Searching sheets that contain tin for a chosen electron affinity

We have 9 sheets that contain tin and want one with an electron affinity of 3.58 eV, give or take 0.06 eV. Each candidate gets its own HSE06 calculation in VASP. The atomic positions and cell shapes are relaxed beforehand with rev-vdW-DF2. Each candidate's band gap comes from earlier calculations and appears in the table below.

```json
[
  {"candidate": "Sn2AsBr", "form": "single layer", "band gap (eV)": 1.0},
  {"candidate": "SnSe", "form": "2 layers", "band gap (eV)": 1.3},
  {"candidate": "SnO", "form": "4 layers", "band gap (eV)": 2.5},
  {"candidate": "PbSnS2", "form": "2 layers", "band gap (eV)": 1.6},
  {"candidate": "HfSnS4", "form": "single layer", "band gap (eV)": 1.1},
  {"candidate": "Ge3SnSe4", "form": "2 layers", "band gap (eV)": 1.3},
  {"candidate": "GeSnS3", "form": "2 layers", "band gap (eV)": 2.3},
  {"candidate": "Sn2TeSe", "form": "single layer", "band gap (eV)": 0.7},
  {"candidate": "SnSb2Te4", "form": "single layer", "band gap (eV)": 0.8}
]
```

The search draws on a trend in earlier results for sheets that contain tin. Those with a larger band gap mostly show a smaller electron affinity.

SnSb2Te4 goes first, with an electron affinity of 4.23 eV. Since the value lies above the target, we choose HfSnS4 for its larger band gap, 1.1 eV. Its result is 6.09 eV. Against expectation, HfSnS4 takes the result further from the target. The band gap clearly does not settle everything, and the search goes on. To bring the value down, we try SnO, with a band gap of 2.5 eV, which is larger. It returns 3.06 eV. On a straight line, the target sits at a band gap around 2.3 eV. We pick GeSnS3, whose band gap of 2.3 eV comes closest, and obtain 3.63 eV. That matches the target of 3.58 eV, and the search ends after four runs.